A worked search: band gap across crystals of space group Pnma

We have 10 crystals of space group Pnma. We want one with a band gap of 2.84 eV, give or take 0.10 eV. Each candidate is calculated in turn, using r2SCAN in VASP. We already know the formation energy of every candidate from earlier calculations. Here they are.

```json
[
  {"candidate": "PtGe", "formation energy (eV/atom)": -0.48},
  {"candidate": "Ca2SiO4", "formation energy (eV/atom)": -3.35},
  {"candidate": "Co2B", "formation energy (eV/atom)": -0.11},
  {"candidate": "Ca2Ge", "formation energy (eV/atom)": -0.72},
  {"candidate": "BiSI", "formation energy (eV/atom)": -0.56},
  {"candidate": "W3C", "formation energy (eV/atom)": 0.17},
  {"candidate": "ZrRuSi", "formation energy (eV/atom)": -0.99},
  {"candidate": "GaSnBO4", "formation energy (eV/atom)": -2.12},
  {"candidate": "CaInBr3", "formation energy (eV/atom)": -1.80},
  {"candidate": "HfSi", "formation energy (eV/atom)": -0.85}
]
```

Among crystals of space group Pnma, a higher formation energy mostly goes with a smaller band gap. This guides our choice.

Our first calculation is for ZrRuSi. It gives 0.00 eV. With the result below the target, the search moved to GaSnBO4, whose formation energy is lower at −2.12 eV/atom, and obtained 3.39 eV. Draw a straight line through the last two results. It puts the target at a formation energy of about −1.94 eV/atom. Of the candidates left, CaInBr3 comes nearest, at −1.80 eV/atom. It gives 2.84 eV. We have found the crystal we were looking for. The search is over.